Which of 13 crystals of space group Cm has a maximum zone-centre phonon frequency without LO shift of 203.06 cm⁻¹, within 30.00 cm⁻¹? Maximum zone-centre phonon frequency without LO shift is calculated for one candidate at a time with SevenNet-0 in SevenNet 0.13.0.

The table lists the bulk modulus of every candidate, taken from earlier calculations.

| candidate | bulk modulus (GPa) |
|---|---|
| Sc2SiGeO7 | 142.7 |
| MgZn5O6 | 130.9 |
| Ti2Al3Cu | 109.8 |
| AlGa2In3N6 | 150.2 |
| Mg2Zn5O7 | 124.7 |
| Sc2Al3InCd3O12 | 150.8 |
| Ni3Sn2Bi2 | 84.3 |
| Zr2HfTiSi8 | 132.9 |
| Mg5CuO6 | 121.5 |
| MgCo3O4 | 111.6 |
| Ge11Sn | 41.6 |
| NaCo5O3F5 | 77.2 |
| Y2HfGeO7 | 107.3 |

Among crystals of space group Cm, a higher bulk modulus has mostly gone with a higher maximum zone-centre phonon frequency without LO shift in earlier results, and the search uses this.

1. Candidate 1: Mg2Zn5O7, result 549.61 cm⁻¹.
2. Since the value is above the target, NaCo5O3F5 is chosen for its lower bulk modulus (77.2 GPa). Result: 513.10 cm⁻¹.
3. The result exceeds the target. The next choice, Ge11Sn, has a lower bulk modulus of 41.6 GPa and gives 202.57 cm⁻¹.

The crystal sought has been found, after three runs.